At which strain along [001] under uniaxial stress does the transverse strain of Sr3HfTiO7 (I4mm) come to −0.28 %, within 0.03 %? Calculations with MACE-MPA-0 in MACE are used to answer this. The available settings are limited to -1.5, -0.75, +0.75 and +1.5 %.

At −0.75 %, the first calculation gives 0.19 %. The last result is too high. Given that a crystal that is stretched in one direction usually shrinks across it, the search moves to +0.75 %. This setting yields −0.18 %. Fitting a straight line to the last two results puts the target near +1.16 %. The run is made at +1.5 %, the nearest available setting, giving −0.35 %. The target of −0.28 % lies between the results for the neighbouring settings +0.75 % and +1.5 %. Neither result is within the tolerance, so the search ends without a match. The closest is +1.5 % at −0.35 %, and linear interpolation places the target near +1.19 %.

Runs described in this section are collected below in the order they were carried out.

```
strain (%),transverse strain (%)
-0.75,0.19
0.75,-0.18
1.5,-0.35
```